We are given 9 films with (100) faces and need one with an ionisation energy of 5.89 eV, to within 0.10 eV. Candidates are calculated one by one using PBE in the unnamed plane-wave code. For each candidate, the band gap from earlier calculations is listed here.

| candidate | crystal structure | film | band gap (eV) |
|---|---|---|---|
| Y2ScInN4(100) | I4/mmm | 11.9 Å | 0.34 |
| Sc2GeTe3Se(100) | Imm2 | 5.8 Å | 0.86 |
| HfWO4(100) | P-1 | 5.0 Å | 0.38 |
| In5AsN4(100) | Imm2 | 3.7 Å | 1.21 |
| GaIn2As2N(100) | Imm2 | 3.9 Å | 1.49 |
| AlGa4P5(100) | Imm2 | 5.8 Å | 0.53 |
| Sr2ZrSnO6(100) | P4/mbm | 5.8 Å | 2.69 |
| ZrHfO4(100) | P2_1 | 10.2 Å | 3.51 |
| LiLaTiO4(100) | P4/nmm | 3.8 Å | 3.49 |

Among films with (100) faces, earlier results show that the ionisation energy is mostly higher where the band gap is larger. This rule guides the search. We begin with Sr2ZrSnO6(100) and obtain 5.44 eV. To bring the value up, the next candidate has a larger band gap: LiLaTiO4(100) (3.49 eV). It returns 5.90 eV. With this crystal the search ends after two runs.